**Tuning the band gap of ScB7N8 (Cm) by strain along [010] under uniaxial stress**

For ScB7N8 (Cm), the strain along [010] under uniaxial stress that gives a band gap of 0.558 eV, within 0.006 eV, is sought with GFN1-xTB calculations in tblite. Available settings for runs: 0, +1, +2 and +3 %, and none in between.

A first calculation at 0 % yields 0.478 eV. The first run used the extreme setting and gave a value that is too low, so only settings on one side remain. The next is +2 %, which gives 0.561 eV. The result lies within tolerance, and the search is complete after two runs. Between runs, interpolation places exactly 0.558 eV near +1.93 %.